### A screen of crystals of three elements for a chosen mean nearest-neighbour distance

We sought, among 13 crystals of three elements, one with a mean nearest-neighbour distance of 2.413 Å, within 0.030 Å. The mean nearest-neighbour distance was calculated for one candidate at a time, using PET-MAD-S 1.6 in UPET.

Known values of the mean atomic mass for all candidates are given in the following table.

```
candidate     structure  mean atomic mass (u)
Ge5SnTe6             Pm                103.95
InCu6Bi            Pmm2                 88.13
Mg2AgAu         Heusler                 88.36
NiSiGe     half-Heusler                 53.14
Ca2HfSe4         I4/mmm                 82.08
NbWO4            Pmn2_1                 56.79
TiCu4Pt           F-43m                 82.86
Zr4SeS7             R3m                 55.69
VGaO4              P2/c                 30.78
WBi2O6             Cmce                 77.53
Li2CuBr3          P-3m1                 52.86
WSiGe              Cmme                 94.85
HfNiSi2            Pmma                 73.34
```

Guided by earlier results for crystals of three elements, candidates were chosen on the basis that a higher mean atomic mass mostly goes with a larger mean nearest-neighbour distance among them. With Zr4SeS7 as the first candidate, the mean nearest-neighbour distance is 2.583 Å. Next, NiSiGe was chosen for its lower mean atomic mass of 53.14 u, since the previous value was too high. It yields 2.393 Å. With this result within the tolerance, the crystal meets the target of 2.413 Å, and no further candidates were examined.